For MgF2 (rutile), the strain along [001] under uniaxial stress is sought at which the band gap comes to 6.78 eV (within 0.01 eV). Calculations with PBEsol in GPAW 26.7.0 were used for this. Only a fixed set of settings can be used for the runs, namely -2, -1, 0, +1 and +2 %.

The initial run was done at 0 % and yields 6.87 eV. This is too high, and from one run the direction to go is not known, so a second run is made at -2 %. It gives 6.96 eV.

The linear estimate based on the last two points is about +2.0 %. Since +2 % is the nearest setting that can be used, it was run next and yields 6.78 eV. This falls within the tolerance, so the search is complete after three runs.